Dependence of the minimum direct gap of MgZn4CdO6 (P2/m) on the biaxial strain in the (001) plane

The question here is which biaxial strain in the (001) plane gives MgZn4CdO6 (P2/m) a minimum direct gap of 1.62 eV, within 0.01 eV. It is answered by a series of r2SCAN calculations in VASP. Calculations are available only at the settings -1.6, -0.8, 0, +0.8 and +1.6 %.

Starting at 0 %, the calculation produces 1.65 eV.

Since the result is too high and its dependence on the setting is not yet known, a second calculation is made at -0.8 %, giving 1.68 eV.

The last two results, joined by a straight line, point to about +0.80 %. Since the nearest available setting is +0.8 %, the next run is made there. It gives 1.62 eV.

This meets the target of 1.62 eV within the tolerance, and the search concludes after three runs.

Each run mentioned above appears in the table below, listed in the order of its calculation.

| strain (%) | minimum direct gap (eV) |
|---|---|
| 0 | 1.65 |
| -0.8 | 1.68 |
| 0.8 | 1.62 |